Setting the in-plane stress of K2TaBr6 (Fm-3m) by adjusting the biaxial strain in the (001) plane

This page records a search for the biaxial strain in the (001) plane at which the in-plane stress of K2TaBr6 (Fm-3m) comes to −0.21 GPa, with a tolerance of 0.04 GPa. All runs use PBEsol in SIESTA. The runs are restricted to -1.5, -0.75, +0.75 and +1.5 %. No other settings can be used.

At −1.5 %, the first value obtained is −0.41 GPa. So far the result is too low, and we know that more stretching needs more tensile stress. That points to −0.75 % as the next setting. It gives −0.20 GPa. That is close enough to the target of −0.21 GPa, and the search stops after two runs.